Finding a crystal with the right formation energy among crystals of space group I4/m

Among 11 crystals of space group I4/m, which one has a formation energy of −2.85 eV/atom, within 0.10 eV/atom? We calculate the formation energy one candidate at a time with AM05 in SIESTA. The earlier calculations give us the volume per atom of every candidate, as the table shows:

```json
[
  {"candidate": "Nb5As4", "volume per atom (Å³)": 18.333},
  {"candidate": "Sr2TiNbO6", "volume per atom (Å³)": 12.452},
  {"candidate": "Sr2HfPbO6", "volume per atom (Å³)": 14.233},
  {"candidate": "Sr2ZrNbS2O4", "volume per atom (Å³)": 16.513},
  {"candidate": "Re5As4", "volume per atom (Å³)": 16.474},
  {"candidate": "Sr2HfSnO6", "volume per atom (Å³)": 13.523},
  {"candidate": "Sr2ZrNbO6", "volume per atom (Å³)": 13.383},
  {"candidate": "Sr2HfRuO6", "volume per atom (Å³)": 12.768},
  {"candidate": "Sr2ZrHfS2O4", "volume per atom (Å³)": 16.963},
  {"candidate": "Ta5As4", "volume per atom (Å³)": 18.050},
  {"candidate": "Sr2ZrSnS2O4", "volume per atom (Å³)": 17.007}
]
```

We lean on earlier results for crystals of space group I4/m here, which show that those with a larger volume per atom mostly also have a higher formation energy. Beginning with Sr2HfPbO6, we get a formation energy of −2.60 eV/atom. The result is too high, so a crystal with a smaller volume per atom comes next: Sr2HfSnO6, with a volume per atom of 13.523 Å³. It gives −2.88 eV/atom. This is the one we wanted, and the search ends after two runs.